This entry records the search for a crystal, among 10 crystals of space group R-3 that contain oxygen, with a density of 10.35 g/cm³, within 0.20 g/cm³. The density is calculated with PBEsol in Quantum ESPRESSO, one candidate at a time.

For all candidates, the mean atomic mass is available in advance, as shown below.

| candidate | mean atomic mass (u) |
|---|---|
| Na2NbBiO6 | 44.4 |
| LaAlO3 | 42.8 |
| Ta3RuO8 | 64.3 |
| NaBiO3 | 56.0 |
| TaSn2BiO6 | 72.3 |
| YAlO3 | 32.8 |
| ScAlO3 | 24.0 |
| MgAg2C2O6 | 32.7 |
| Li8HfO6 | 22.0 |
| ZnSnO3 | 46.4 |

Among crystals of space group R-3 that contain oxygen, earlier results indicate that a higher mean atomic mass mostly goes with a higher density. The choice of candidates follows this trend.

For the first candidate, YAlO3, the calculation yields 4.88 g/cm³. Too low. The search turns to Ta3RuO8, whose mean atomic mass of 64.3 u is higher, and finds 10.32 g/cm³. The result is within the tolerance, and the search ends with this crystal.